The pressure required for Sr2ZnMoO6 (Fm-3m) to have a band gap of 2.09 eV, within a tolerance of 0.01 eV, is found through a series of PBE calculations in VASP. Runs can be carried out at 0, 2.5, 5 and 7.5 GPa, and at no other setting.

At 0 GPa, the initial run gives 2.13 eV. The value from the first run, made at the end of the available range, is too high. The search accordingly moves to the settings that remain on one side, beginning with 5 GPa, which gives 2.06 eV. A linear estimate from the last two results places the target near 2.9 GPa. The closest setting available, 2.5 GPa, yields 2.09 eV. This value lies within the tolerance of the target, so the search stops here.

The runs described above are listed below in the order in which they were performed.

| pressure (GPa) | band gap (eV) |
|---|---|
| 0 | 2.13 |
| 5 | 2.06 |
| 2.5 | 2.09 |